## Finding the thickness of a film with (110) faces that gives Co2Ag (I4/mmm) its wanted net spin moment per atom

Which thickness of a film with (110) faces gives Co2Ag (I4/mmm) a net spin moment per atom of 1.20 μB, within 0.01 μB, is the question here, and calculations with PBEsol in GPAW settle it. We restrict the runs to 3.8, 5.7, 7.5 and 9.4 Å, and no intermediate settings are computed.

A first run at 7.5 Å returns 1.14 μB.

We need a second point to find the direction, as the result is too low. At 9.4 Å, the calculation yields 1.12 μB.

Going the wrong way with the last step, we try 5.7 Å on the other side instead and find 1.20 μB.

With this result inside the tolerance, the search concludes.